ZnInCuSb2 (Pmmm): density as a function of pressure

Which pressure gives ZnInCuSb2 (Pmmm) a density of 7.188 g/cm³? The tolerance is 0.030 g/cm³. Runs with PBE in the unnamed code settle this. Only the settings 0, 1.5, 3 and 6 GPa are available for runs.

The search starts at 0 GPa. The value there is 6.840 g/cm³.

The result up to now is too low. The relevant fact is that pressure raises the density. This points toward 1.5 GPa. At 1.5 GPa the value is 7.025 g/cm³.

A straight line through the two latest points reaches the target at roughly 2.8 GPa. The setting 3 GPa comes closest. The run there gives 7.192 g/cm³.

This lies within the tolerance, and the search ends.